The study seeks the pressure at which SrBiSbO6 (P312) has a density of 7.384 g/cm³, within 0.060 g/cm³. We run PBEsol in VASP to find it. Runs are available at 0, 5, 10, 15 and 20 GPa and at no other setting.

A first calculation at 0 GPa gives 6.209 g/cm³. It is known that pressure raises the density. As the present result is too low, the search continues with 5 GPa and finds 6.568 g/cm³.

From the last two runs, a linear estimate puts the target at about 16.4 GPa. The run at 15 GPa, the nearest available setting, returns 7.147 g/cm³. The linear estimate from the last two runs points to about 19.1 GPa, so we run at 20 GPa, the closest available setting. It yields 7.392 g/cm³. This is within the tolerance, so the search ends.